The mean nearest-neighbour distance of Y (hcp) is to be brought to 3.5785 Å, within 0.0004 Å, by adjusting the thickness of a film with (10-10) faces. Each setting is calculated with MEAM using LAMMPS. Calculations are available only at the following settings: 9.3, 12.5, 15.6 and 18.7 Å.

The search begins at 15.6 Å, which gives 3.5763 Å.

That falls short of the target, but one point alone does not indicate which way to go. A second run at 18.7 Å gives 3.5751 Å.

The change was in the wrong direction. Going to the other side, to 9.3 Å, gives 3.5840 Å.

With the target bracketed by 9.3 Å and 15.6 Å, the next setting is 12.5 Å, which lies between them. The value there is 3.5785 Å.

That is close enough to 3.5785 Å, and no further runs are made. In total four runs were needed.